Tuning the formation energy of Ta3NbO10 (Amm2) by share of Ta replaced by V

At which share of Ta replaced by V does the formation energy of Ta3NbO10 (Amm2) equal -2.7438 eV/atom, within 0.0200 eV/atom? PBE calculations in GPAW are used to answer this. Runs are available at 0, 33.3, 66.7 and 100 % and at no intermediate or further settings.

Starting at 33.3 %, the calculated value is -2.5681 eV/atom. The result is too high. A second run at 0 % is needed to see the direction of the change and gives -2.7362 eV/atom. Since this is close enough to -2.7438 eV/atom, the search is complete.